Among 11 crystals of two elements, which reaches a minimum optical phonon frequency of 78 cm⁻¹ to within 3 cm⁻¹? Calculations with UPET 0.3.1 at the PET-MAD-S 1.6 level, one crystal at a time, decide it.

Earlier calculations give the volume per atom of each candidate:

| candidate | structure | volume per atom (Å³) |
|---|---|---|
| AlAg | Pmmn | 16.404 |
| Nb3Ir | Pm-3n | 17.082 |
| TaW | Cmmm | 16.861 |
| Cu2Pt | P-3m1 | 13.046 |
| K3Bi | Fm-3m | 39.474 |
| Ti2N | R-3m | 12.451 |
| YAl2 | cubic Laves | 20.279 |
| GePb2 | fluorite | 30.686 |
| ZrIr3 | Cu3Au type | 15.500 |
| SrPd2 | cubic Laves | 20.211 |
| MgCu2 | cubic Laves | 14.031 |

Following earlier results for crystals of two elements, in which a larger volume per atom mostly came with a lower minimum optical phonon frequency, the choice is made accordingly.

1. The first candidate is GePb2, with a minimum optical phonon frequency of 60 cm⁻¹.
2. Since the value is too low, we pick SrPd2 with its smaller volume per atom (20.211 Å³) and obtain 79 cm⁻¹.

This lies close enough to the target of 78 cm⁻¹, which makes this crystal the answer.